**A target density among crystals that contain germanium**

One candidate at a time, SevenNet-0 calculations in SevenNet give the density of 10 crystals that contain germanium, until one reaches 4.669 g/cm³ within 0.200 g/cm³. Each candidate's mean atomic mass is available in advance and appears in the table below.

| candidate | structure | mean atomic mass (u) |
|---|---|---|
| SrGeTeSe6 | P312 | 84.63 |
| W2Si3Ge | Cmmm | 87.43 |
| MgGe2PbN4 | Cm | 54.10 |
| Cu2GeS3 | Cc | 49.32 |
| Si3GeO8 | P3 | 23.74 |
| Si3Ge5Sn2 | Imm2 | 68.48 |
| GeO2 | C2/c | 34.88 |
| SiGeO4 | C2 | 27.45 |
| GePb3Se4 | P4/mmm | 126.26 |
| V2GeSn | R3m | 73.31 |

In crystals that contain germanium, the density is mostly higher when the mean atomic mass is higher, as earlier results show. The search uses this trend to pick candidates. The first candidate is Cu2GeS3, with a density of 4.361 g/cm³. Too low. The next candidate, Si3Ge5Sn2, has a higher mean atomic mass of 68.48 u and gives 4.617 g/cm³. The result is close enough to the target, and the search stops at this crystal.